Using GPAW 26.7.0 at the PBEsol level, we searched for the biaxial strain in the (0001) plane giving Ga3Sb2As (P3m1) a mean nearest-neighbour distance of 2.5614 Å, within 0.0020 Å. We can carry out calculations at -1.5, -0.75, 0, +0.75 and +1.5 %, and at no other settings.

At 0 % the result is 2.5534 Å.

Stretching a crystal usually moves its atoms apart, as is well established. With the value too low, the search moves to +0.75 % and obtains 2.5619 Å.

Close enough to 2.5614 Å, so the search is complete.